At what strain along [010] under uniaxial stress does the volume per atom of SnSiO4 (C2) come to 18.640 Å³, within 0.010 Å³? To find out, calculations were run with MACE-MPA-0 in MACE. Calculations are available only at the settings -1.5, -0.75, 0, +0.75 and +1.5 %.

At 0 %, the first calculation yields 18.756 Å³. The value so far is too high. Since stretching a crystal usually gives it more volume, the next run used -1.5 %, which gave 18.646 Å³. This is close enough to the target of 18.640 Å³, and the search stops.